Finding the thickness of a film with (001) faces that sets the work function of PtRu2 (Immm)

The target is a work function of 4.41 eV for PtRu2 (Immm), with a tolerance of 0.01 eV. The thickness of a film with (001) faces is varied, and each setting is calculated with PBEsol in Quantum ESPRESSO. Only the values 4.1, 8.2, 12.2 and 16.3 Å can be sampled in the calculations.

A first run at 16.3 Å yields 4.45 eV. Run one used the outermost setting, and the value came out too high. The remaining settings are all on one side. The search moved to 12.2 Å. This run gave 4.41 eV. This result lies close enough to the target of 4.41 eV. The search stops after two runs.